The aim is to find the pressure at which TiTa2NbN4 (R3m) has a change in volume per atom of -2.39 %, within 0.10 %. The change in volume per atom is calculated with PET-MAD-S 1.6 in UPET. Only the settings 2, 4, 6 and 8 GPa are accessible to the calculations.

At 2 GPa, the first calculation yields -0.85 %.

The first run used the outermost setting and gave a value that is too high. Only settings on one side remain, so the next run uses 6 GPa. It gives -2.39 %. This meets the target of -2.39 % within the tolerance, and the search is complete after two runs.